The question here is which strain along [001] under uniaxial stress brings the density of Rb2Mg2BiSb (P4mm) to 4.189 g/cm³, within 0.005 g/cm³. We answer it with PBE calculations in VASP 6.6.1. Results can be obtained for -2, -1, 0, +1 and +2 % and nothing in between.

The search opens at 0 %, with a result of 4.244 g/cm³. With the current value too high, we can use a simple physical fact. Stretching a crystal usually lowers its density. Following this, the search moves to +2 % and obtains 4.192 g/cm³. So +2 % is the answer, giving 4.192 g/cm³ against a target of 4.189 g/cm³. It took two runs in all.